The density of Ge2TeS (R3m) was calculated with GPAW at the PBEsol level for several values of the biaxial strain in the (0001) plane, until a value of 5.610 g/cm³ was reached within 0.008 g/cm³. The available settings are restricted to -1.5, -0.75, 0, +0.75 and +1.5 %.

At 0 %, a value of 5.650 g/cm³ was obtained. The value obtained so far was too high. Since stretching a crystal usually lowers its density, the search moved to +1.5 %, which gave 5.570 g/cm³. The target is reached at about +0.75 % according to a straight line through the last two results. At +0.75 %, the closest available setting, 5.609 g/cm³ was found. With this value, the target is reproduced within the tolerance, and the search was terminated.